Which of these 10 crystals that contain tellurium has a maximum zone-centre phonon frequency without LO shift of 169 cm⁻¹, within 10 cm⁻¹? Each candidate is calculated in turn, with r2SCAN+rVV10 in the unnamed code. The mean atomic mass is known for all of them. It is listed below.

```
candidate  structure  mean atomic mass (u)
WSnTeS3       P2_1/m                    88
WTe2        P6_3/mmc                   146
CdMoTeO6     P-42_1m                    48
WMoTeS3       P2_1/m                    84
Ca2Bi2Te5      P-3m1                   126
SnSb2Te4        R-3m                   125
Ge2As2Te5      P-3m1                   104
NbTe2            R3m                   116
Hg2TeSe          R3m                   152
Hf3Te5Se          R3                   139
```

For crystals that contain tellurium, a higher mean atomic mass mostly goes with a lower maximum zone-centre phonon frequency without LO shift. We use this to pick the next candidate.

The first candidate is WMoTeS3. Its maximum zone-centre phonon frequency without LO shift comes out at 434 cm⁻¹. The result is above the target. So the next pick is SnSb2Te4, with a higher mean atomic mass of 125 u. It gives 168 cm⁻¹. That is close enough to 169 cm⁻¹. This crystal is the answer.